The runs below search for the biaxial strain in the (001) plane that gives ZrFe2Si2 (I4/mmm) a density of 6.334 g/cm³, allowing 0.010 g/cm³ either way. They were done with PBE in VASP. The settings covered by the runs are -2.4, -1.2, 0, +1.2 and +2.4 %. No other settings can be checked with this data.

Starting at 0 %, the calculation gives 6.232 g/cm³. The current value is too low, and stretching a crystal usually lowers its density. The search therefore moves to -1.2 %, which gives 6.304 g/cm³. Since the last step did not go far enough, -2.4 % is tried next, and it gives 6.375 g/cm³. Between the neighbouring settings -2.4 % and -1.2 %, the result passes through the target of 6.334 g/cm³. Neither of the two results is within the tolerance, however, so no setting is accepted. The closest result comes from -1.2 % and is 6.304 g/cm³. A linear estimate places the target at about -1.7 %.